## The pressure that brings SiC (P6_3mc) to the wanted density

I search for the pressure that gives SiC (P6_3mc) a density of 3.24 g/cm³, within 0.01 g/cm³. The runs use PET-MAD-S 1.6 in UPET. The available runs cover 0, 2, 4 and 6 GPa, with nothing in between.

The first run, at 0 GPa, gives 3.21 g/cm³. At this point the result is too low, and pressure raises the density. That points to 2 GPa, and the run there gives 3.25 g/cm³. The run at 2 GPa gives 3.25 g/cm³, close enough to 3.24 g/cm³. I need two runs to get there. Interpolating between the runs, exactly 3.24 g/cm³ would come at about 1.50 GPa.